Which share of Mo replaced by Ta gives WMo3N4 (P-6m2) a lattice parameter a of 5.707 Å, to within 0.008 Å? This is determined by calculations with PBEsol in the unnamed code. The available settings are 0, 33.3, 66.7 and 100 %, and runs at any other setting are not possible.

The first run, at 33.3 %, gives 5.731 Å. The value is too high, and a single point gives no direction. A second run at 66.7 % gives 5.776 Å. A linear estimate from the last two runs puts the target near 15 %. The next run is at 0 %, the closest setting available, and gives 5.689 Å. The search ends without a match. Interpolating linearly between 0 % and 33.3 % puts 5.707 Å near 14 %, but no available setting lies there. 0 % comes closest, at 5.689 Å.